### Finding a target effective electron mass among crystals of three elements

In this part I wanted to find out which of 10 crystals of three elements has an effective electron mass of 0.08 mₑ, within 0.02 mₑ. I calculated the effective electron mass for one candidate at a time with LDA in GPAW 26.7.0. The atomic positions and cell shapes come from a relaxation that I had done before with r2SCAN.

For each candidate, the band gap is known from earlier calculations, as shown in the following table.

```
candidate  structure  band gap (eV)
SiGe3O8         P2/m            2.1
Li7TaAs4        C2/c            1.6
Zn2CdSe3      Cmc2_1            0.8
LiBiI4          Imma            1.5
CsHF2         I4/mcm            6.3
YAlAs2          P3m1            0.7
Si3CO8          P3m1            5.1
AlGeP           P3m1            0.7
Lu3GaO6           R3            3.7
BaGe2O5          P-1            2.1
```

Earlier results for crystals of three elements show that those with a larger band gap mostly have a larger effective electron mass. I used this to guide my choice.

I started with Lu3GaO6, which gave 0.36 mₑ.

Because the result was too high, I looked for a smaller band gap and chose Zn2CdSe3 at 0.8 eV. I got 0.07 mₑ.

I took this crystal as the answer, having made two runs.